Calculations with HSE06@PBE in GPAW 26.7.0 are used to find the biaxial strain in the (0001) plane at which the band gap of Al2AsP (P3m1) matches 2.31 eV, with a tolerance of 0.03 eV. Prior to these calculations, the crystal structures were relaxed with PBE. Runs were possible at 0, +1.2, +2.4 and +3.6 % only, and the discussion below is confined to these settings.

A first run is made at +2.4 %, yielding 2.22 eV. As the value falls short of the target and the direction of change is not yet known, a second run is carried out at 0 %. It gives 2.40 eV. Drawing a straight line through the two most recent results, the target would be met at approximately +1.2 %. The calculation is therefore made at +1.2 %, the nearest available setting, and gives 2.37 eV. Although the target of 2.31 eV falls between the results obtained for +1.2 % and +2.4 %, which are neighbouring settings, neither result lies within the tolerance. Of the two, +1.2 % comes closest, giving 2.37 eV. A straight line drawn between the two results would meet the target at roughly +1.7 %.